At which biaxial strain in its plane does the mean nearest-neighbour distance of WMoO6 (single layer) reach 1.812 Å, within 0.001 Å? Calculations with RPBE in SIESTA answer this. Values are available at -1.5, -0.75, 0, +0.75 and +1.5 %. Other settings have no entries.

The search begins at -0.75 %, with a result of 1.815 Å.

Because stretching a crystal usually moves its atoms apart, a value that is too high calls for a move to -1.5 %. The run with -1.5 % gives 1.812 Å. That is within the tolerance. In total the search took two runs.